Using VASP 6.6.1 with PBEsol, we determine the pressure at which the lattice parameter a of TiCoSb (half-Heusler) comes to 5.77 Å, allowing a tolerance of 0.01 Å. Runs are limited to 0, 2, 4 and 8 GPa, and no intermediate settings are available.

A first calculation is made at 2 GPa and gives 5.79 Å. So far the value is too high. It is known that pressure usually shortens the lattice parameters. The search therefore moves to 8 GPa, which gives 5.73 Å.

From the last two runs, a linear estimate puts the target at roughly 4.0 GPa. The run at 4 GPa, the nearest available setting, gives 5.77 Å. This agrees with the target of 5.77 Å within the tolerance, and the search ends after three runs.